Target: a surface energy of 1.938 J/m² within 0.070 J/m², among 11 films with (11-20) faces. Each candidate is calculated in turn with PBE in Quantum ESPRESSO.

Earlier calculations give the following values of mean nearest-neighbour distance for the candidates:

| candidate | crystal structure | film | mean nearest-neighbour distance (Å) |
|---|---|---|---|
| AlIn4P5(11-20) | R3m | 8.3 Å | 2.4940 |
| Co2Pd(11-20) | CdI2 type | 6.6 Å | 2.4223 |
| WSiC2(11-20) | R3m | 4.7 Å | 1.8764 |
| HfSiC2(11-20) | P3m1 | 5.0 Å | 1.9488 |
| AlWN2(11-20) | P3m1 | 9.0 Å | 1.8902 |
| Al2GaInN4(11-20) | P3m1 | 4.9 Å | 1.8857 |
| Ga5As3P2(11-20) | R3m | 4.0 Å | 2.3725 |
| Zn2Hg2SeS3(11-20) | P3m1 | 10.2 Å | 2.4016 |
| AlGa2In2P5(11-20) | R3m | 6.0 Å | 2.4158 |
| HgGeAsN(11-20) | P3m1 | 3.9 Å | 2.0143 |
| Pb5TeS4(11-20) | R-3m | 4.3 Å | 2.7614 |

Among films with (11-20) faces, those with a larger mean nearest-neighbour distance have mostly had a lower surface energy in earlier results, and the choice of candidates follows this. For Zn2Hg2SeS3(11-20), the first candidate, the surface energy is 0.170 J/m². Too low, hence a smaller mean nearest-neighbour distance. WSiC2(11-20), at 1.8764 Å, gives 1.909 J/m². This crystal meets the target 1.938 J/m² within the tolerance and ends the search after two runs.